### Searching among crystals of space group P-4m2 that contain sulfur for a given minimum optical phonon frequency

Which of 9 crystals of space group P-4m2 that contain sulfur has a minimum optical phonon frequency of 19.42 cm⁻¹, to within 3.00 cm⁻¹? The minimum optical phonon frequency is calculated with PBE in SIESTA 5.4.2, one candidate at a time.

The table lists the candidates together with their mean atomic masses, which are already known.

\begin{tabular}{lr}
\hline
candidate & mean atomic mass (u) \\
\hline
HgPbS2 & 118.0 \\
Cd2SeS & 84.0 \\
Zn2SeS & 60.4 \\
MnHgS2 & 79.9 \\
Mg2SeS & 39.9 \\
Li2CuS2 & 28.3 \\
Hg2SeS & 128.1 \\
CdHgS2 & 94.3 \\
MgHgS2 & 72.3 \\
\hline
\end{tabular}

Among crystals of space group P-4m2 that contain sulfur, a higher mean atomic mass has mostly gone with a lower minimum optical phonon frequency in earlier results, and this guides which candidate to try.

We begin with Cd2SeS, and its minimum optical phonon frequency is found to be 44.39 cm⁻¹. That is too high, so we turn to a crystal with a higher mean atomic mass: CdHgS2, whose mean atomic mass is 94.3 u. It gives 33.04 cm⁻¹. A linear estimate from the last two results points to a mean atomic mass of roughly 106.7 u. Among those not yet tried, HgPbS2 lies nearest with 118.0 u, and we obtain 22.90 cm⁻¹. A straight line through the last two results puts the target at a mean atomic mass of about 126.1 u. Of the candidates left, Hg2SeS (128.1 u) comes nearest, and it gives 17.43 cm⁻¹. That matches the target of 19.42 cm⁻¹, so this crystal is the one sought.